A wanted elastic constant C33 among crystals that contain strontium

Task: among 11 crystals that contain strontium, find one with an elastic constant C33 of 155 GPa, within 9 GPa. I compute one candidate at a time, using SevenNet-0 in SevenNet. I start from the mean nearest-neighbour distances calculated earlier for each candidate.

| candidate | mean nearest-neighbour distance (Å) |
|---|---|
| BaSrNb2O6 (P4/mmm) | 2.23 |
| SrRuO3 (P4/mbm) | 2.12 |
| Sr3YSi8 (R32) | 2.63 |
| SrCaNb2O6 (P4/mmm) | 2.19 |
| Ba4SrO5 (I4/mmm) | 2.68 |
| Sr2Mn2ZnSn3 (I4mm) | 2.89 |
| Sr3MgO4 (P4/mmm) | 2.32 |
| Sr2CoNiO5 (P4/mmm) | 2.04 |
| Sr4P2O (I4/mmm) | 2.70 |
| Sr2ZrTiS6 (P-3m1) | 2.59 |
| Sr2TaFeO6 (P4/mmm) | 2.13 |

For crystals that contain strontium, I know from earlier results that the elastic constant C33 is mostly lower when the mean nearest-neighbour distance is larger. I pick candidates accordingly. I begin with SrCaNb2O6 and get an elastic constant C33 of 336 GPa. The result is above the target, so the next pick has a larger mean nearest-neighbour distance. That is Sr4P2O, with 2.70 Å, and it gives 99 GPa. The last two results, joined by a straight line, point to a mean nearest-neighbour distance of about 2.58 Å. I pick Sr2ZrTiS6, at 2.59 Å, and get 81 GPa. Against expectation, Sr2ZrTiS6 ends up further from the target. Other things besides the mean nearest-neighbour distance matter. I carry on. Since the value is below the target, the next choice is Sr3MgO4, whose mean nearest-neighbour distance is smaller at 2.32 Å. The result is 160 GPa. That is the crystal sought. I needed four runs to find it.